Which of 11 crystals that contain zinc has an effective hole mass of 1.414 mₑ within 0.050 mₑ? To answer this, candidates were calculated one after another using PBE as implemented in GPAW.

The following table lists, for each candidate, the band gap established in earlier calculations.

```
candidate	structure	band gap (eV)
Ba3Mg2ZnB3O9F3	R3	4.0
ZnHgS2	P6_3mc	0.4
Zn2P2O7	C2/m	3.6
CaZnCd2O4	P-42m	0.9
ZnCd3Te2S2	Cmm2	0.5
MgZn2CdSe4	Pm	1.1
Mg3Zn4CdSe8	Pm	1.4
Ca2ZnN2	I4/mmm	0.8
Zn3Cd3Se2S4	P3m1	0.7
ZnCd3Te4	P3m1	0.6
Mg2Zn2TeSe3	Fmm2	1.6
```

Among crystals that contain zinc, a larger band gap has in earlier results mostly gone with a larger effective hole mass. The selection of candidates was guided accordingly.

The first candidate is Ba3Mg2ZnB3O9F3, for which the effective hole mass comes out at 2.371 mₑ. Since the result is too high, a candidate with a smaller band gap was selected, namely Mg2Zn2TeSe3 (1.6 eV), which gives 0.343 mₑ. Since the result is too low, a candidate with a larger band gap was selected, namely Zn2P2O7 (3.6 eV), which gives 1.422 mₑ. The search thus ends with this crystal, whose value agrees with the target of 1.414 mₑ within the tolerance.